At which biaxial strain in the (0001) plane does the mean nearest-neighbour distance of Ge2BiSbTe5 (R3m) reach 2.971 Å, within 0.001 Å? This is answered with rev-vdW-DF2 calculations in Quantum ESPRESSO. Calculations can be carried out only at the following settings: -1.5, -1, -0.5 and 0 %.

A first run at -1 % yields 2.962 Å.
It is known that stretching a crystal usually moves its atoms apart. With the current value too low, the search moves to -0.5 %, and the run returns 2.968 Å.
Since the last step was too small, the next run goes further, to 0 %, and gives 2.973 Å.
Results for the neighbouring settings -0.5 % and 0 % lie on either side of the target of 2.971 Å, and both miss the tolerance. Closest is 0 %, which gives 2.973 Å. A linear estimate between the two puts the target at about -0.20 %.